Target for K2TaNbO6 (Amm2): a refractive index of 2.36, within 0.01. I vary the biaxial strain in the (001) plane and calculate each setting with PBEsol in VASP 6.6.1. My calculations are restricted to -1.5, -0.75, 0, +0.75 and +1.5 %, so the answer has to come from those runs.

At +1.5 % the first run gives 2.46.

With the first run at an end of the range and its value too high, only settings on one side remain. I tried +0.75 % and got 2.42.

The step went the right way but fell short. At 0 %, further on, I get 2.39.

Taking the last two points as a straight line puts the target at roughly -0.75 %, so I go to -0.75 %, the nearest setting. It gives 2.36.

Close enough to 2.36. I stop the search after four runs.